Candidates for a given formation energy among crystals of four elements

The question addressed is which of 10 crystals of four elements has a formation energy of -1.7624 eV/atom, within 0.1000 eV/atom. The formation energy is calculated one candidate at a time with PW91 in SIESTA. The mean atomic mass of each candidate is already known and is listed below.

| candidate | mean atomic mass (u) |
|---|---|
| GeBiSbTe4 (I-4m2) | 130.54 |
| TiTa2WO8 (Pm) | 60.13 |
| MgReBiSb (I4/mmm) | 135.31 |
| GaNiCuPd (F-43m) | 74.60 |
| La2HfTiO7 (Imma) | 56.02 |
| TiVCN (R3m) | 31.21 |
| MgZnGa4O8 (F-43m) | 35.47 |
| BaReBiSb (I4/mmm) | 163.57 |
| GaInSbAs (R3m) | 95.31 |
| Li4H3ClO3 (P2_1/m) | 10.38 |

In choosing candidates, use is made of earlier results for crystals of four elements, in which a higher formation energy was mostly found where the mean atomic mass was higher.

A first calculation was made for GaNiCuPd, giving -0.3000 eV/atom.

Since the result was too high, Li4H3ClO3 was chosen next for its lower mean atomic mass of 10.38 u. A value of -1.7513 eV/atom was obtained.

This crystal is therefore taken to be the one sought, and the search is concluded after two runs.